In this section I look for the biaxial strain in the (0001) plane that brings the volume per atom of Mg4Te3Se (P3m1) to 32.84 Å³, within 0.04 Å³, with calculations done in VASP at the PBE level. Only the settings -1, -0.5, 0, +0.5 and +1 % were available for the runs.

Starting at -1 %, the calculation returns 32.08 Å³. Physics gives a clear hint here: stretching a crystal usually gives it more volume. With the value too low, the next setting to try was -0.5 %, and it produced 32.27 Å³. A straight line through the last two runs reaches the target at about +1.00 %, so the next run was made at the nearest available setting, +1 %, which gives 32.82 Å³. This meets the target of 32.84 Å³ within the tolerance, which brought the search to an end.

All the runs discussed so far are summarised below in the sequence in which they were performed.

| strain (%) | volume per atom (Å³) |
|---|---|
| -1 | 32.08 |
| -0.5 | 32.27 |
| 1 | 32.82 |